**Finding the pressure at which Na4SrTe2F2 (P4/mmm) reaches a target band gap**

The question is which pressure gives Na4SrTe2F2 (P4/mmm) a band gap of 0.99 eV, with a tolerance of 0.03 eV. HSE06@PBE calculations in GPAW 26.7.0 settle it. Geometries come from a prior relaxation with r2SCAN+D3(BJ). Only the settings 0, 1, 2 and 4 GPa are available for calculation, and no values in between can be run.

First, 0 GPa: the run gives 1.39 eV. The opening run, at the extreme setting, gave a value above the target. That leaves settings on a single side, and 2 GPa came next, with a result of 0.98 eV. Since the result is within the tolerance, the search ends.